We want to find the strain along [0001] under uniaxial stress at which Si (R-3) has a volume per atom of 18.333 Å³, allowing 0.010 Å³ either way. Each run is a calculation with PBE in CP2K 2026.2. Runs are available at -1, -0.5, 0, +0.5 and +1 % and at no other settings.

We start at 0 % and get 18.211 Å³.

The value so far is too low. We know that stretching a crystal usually gives it more volume, so the next setting to try is +1 %. It gives 18.329 Å³.

That result is close enough to 18.333 Å³, and we can stop.